Among 11 crystals that contain gallium, I searched for the one whose minimum direct gap is 1.145 eV, with a tolerance of 0.100 eV. I calculated the minimum direct gap for each candidate in turn using PBEsol in VASP.

From earlier calculations, I already knew the mean nearest-neighbour distance of each candidate. These values are listed here:

| candidate | structure | mean nearest-neighbour distance (Å) |
|---|---|---|
| ScGa2In3N6 | C2/m | 2.19 |
| Ga3B2N5 | I-4m2 | 1.75 |
| Ga4AsP3 | Pm | 2.36 |
| AlGa3As2P2 | R3m | 2.39 |
| AlGa3Cu4O8 | P-3m1 | 1.88 |
| ScAlGaN3 | I4mm | 2.03 |
| AlGa3Sb4 | Amm2 | 2.65 |
| CrGaO3 | R32 | 1.95 |
| ScAl3Ga4N8 | Pm | 1.92 |
| Al2GaN3 | Pm | 1.90 |
| AlGa2Sb3 | Imm2 | 2.65 |

My choice was guided by a trend in earlier results for crystals that contain gallium: those with a larger mean nearest-neighbour distance mostly have a smaller minimum direct gap. I started with ScAl3Ga4N8, which gave 2.721 eV. Because the result was too high, I looked for a larger mean nearest-neighbour distance and chose AlGa3As2P2 at 2.39 Å. I got 1.110 eV. This crystal is the one I was looking for, so the search ended there.